Among 11 sheets that contain bismuth, we seek an ionisation energy of 6.210 eV, within 0.080 eV. Each trial is one LDA calculation in GPAW 26.7.0. Structures: relaxed with PBEsol before the calculations reported here.

From earlier calculations, the candidates have the following values of band gap.

<table>
<tr><th>candidate</th><th>band gap (eV)</th></tr>
<tr><td>KBiCl4</td><td>2.572</td></tr>
<tr><td>BiSb3Te6</td><td>0.689</td></tr>
<tr><td>MnBi2S4</td><td>0.572</td></tr>
<tr><td>BiSb3Te4Se2</td><td>0.621</td></tr>
<tr><td>SrBiTe2F</td><td>0.815</td></tr>
<tr><td>AgBiCl4</td><td>1.384</td></tr>
<tr><td>BiSb3Te4S2</td><td>0.693</td></tr>
<tr><td>BiSb3Te4SeS</td><td>0.616</td></tr>
<tr><td>GaBiS3</td><td>1.293</td></tr>
<tr><td>SrBiSe2F</td><td>0.671</td></tr>
<tr><td>LiBiCl4</td><td>2.731</td></tr>
</table>

Use the trend found earlier for sheets that contain bismuth: a larger band gap mostly means a higher ionisation energy.

Candidate 1 is SrBiTe2F, which gives 5.473 eV. This is too low, so a crystal with a larger band gap comes next: AgBiCl4, with a band gap of 1.384 eV. It gives 6.198 eV. This is the one looked for. It agrees with 6.210 eV within the tolerance.